Finding a target maximum gap near the Fermi level among point defects in crystals that contain aluminium

The goal is a crystal with a maximum gap near the Fermi level of 1.034 eV. A deviation of up to 0.200 eV is accepted. There are 12 point defects in crystals that contain aluminium to choose from. We calculate them one by one with PBEsol in Quantum ESPRESSO.

Earlier calculations provide the distance to the site's neighbours for each candidate, as listed in the table.

```
candidate,crystal structure,defect,mean distance to neighbours (Å)
AlF3,R-3c,"Ga-doped, cell of 32 atoms",1.88
Al2O3,R-3c,"F-doped, cell of 40 atoms",2.07
MgAlInO4,R3m,"Sn-doped, cell of 28 atoms",2.06
Al4As3P,Pmm2,"Ge-doped, −2.4% biaxial strain in the (001) plane, cell of 32 atoms",2.42
Al2BAsP2,I-4m2,"Zn-doped, cell of 30 atoms",2.44
AlInS3,R32,"Hg-doped, cell of 30 atoms",2.86
NaAlH2CO5,Imma,"P-doped, cell of 40 atoms",1.74
Sc4AlInN6,Cm,12.5% Cd,2.33
Al2InAs3,P3m1,"Sn-doped, −1% biaxial strain in the (0001) plane, cell of 24 atoms",2.64
YScAlN3,P3m1,"Pb-doped, cell of 24 atoms",2.28
AlBN2,P-4m2,"C-doped, cell of 32 atoms",1.80
ZnAl2O4,spinel,12.5% Si,1.82
```

Earlier work on point defects in crystals that contain aluminium shows a trend. A larger distance to the site's neighbours mostly comes with a smaller maximum gap near the Fermi level. The next candidate is chosen with this in mind.

The search begins with C-doped AlBN2, which gives a maximum gap near the Fermi level of 1.594 eV.

Since the result is too high, Ga-doped AlF3 comes next. Its distance to the site's neighbours of 1.88 Å is larger. The calculation gives 6.984 eV.

The result for Ga-doped AlF3 moved away from the target. This goes against the rule of thumb. So the distance to the site's neighbours is not all that counts. The search goes on. Since the result is too high, Hg-doped AlInS3 comes next. Its distance to the site's neighbours of 2.86 Å is larger. The calculation gives 1.126 eV.

This meets the target of 1.034 eV, so the search ends here.